### Isotopically pure lattice thermal conductivity at 300 K across crystals of two elements: search for a target value

Using VASP 6.6.1 with r2SCAN+D3(BJ), candidates from 13 crystals of two elements are calculated one by one until one has an isotopically pure lattice thermal conductivity at 300 K of 26.7 W/(m K) within 3.0 W/(m K). For guidance, the known mean atomic mass of each candidate appears in the following table.

```
candidate          mean atomic mass (u)
BeTe (P-3m1)                      68.31
InTe (P-6m2)                     121.21
AsP5 (Cm)                         38.30
SnS2 (CdI2 type)                  60.94
SnSe2 (CdI2 type)                 92.22
GaSe (P-6m2)                      74.35
MgTe (R-3m)                       75.95
BSe (P-3m1)                       44.89
BeTe (R-3m)                       68.31
SbP5 (Cm)                         46.10
AlSe (P-6m2)                      52.98
HfS2 (R-3m)                       80.87
BeS (P-3m1)                       20.54
```

Guiding the choice is a trend from earlier results for crystals of two elements: those with a higher mean atomic mass mostly have a lower isotopically pure lattice thermal conductivity at 300 K. First up: HfS2, with an isotopically pure lattice thermal conductivity at 300 K of 13.1 W/(m K). Below target, so the search moves to a lower mean atomic mass: MgTe at 75.95 u gives 7.5 W/(m K). Contrary to the rule of thumb, MgTe takes the result away from the target, showing that mean atomic mass is not the whole story. Searching continues. With the value too low, BeTe (P-3m1) is tried next for its lower mean atomic mass of 68.31 u. Result: 23.0 W/(m K). Since the result falls short of the target, SnS2 follows, with a lower mean atomic mass of 60.94 u, and yields 11.7 W/(m K). This time the rule fails: SnS2 moves away from the target, so more than mean atomic mass is at play. The search proceeds. Since the result falls short of the target, AlSe follows, with a lower mean atomic mass of 52.98 u, and yields 28.2 W/(m K). That matches the target of 26.7 W/(m K), so this is the crystal the search was looking for. Total: five runs.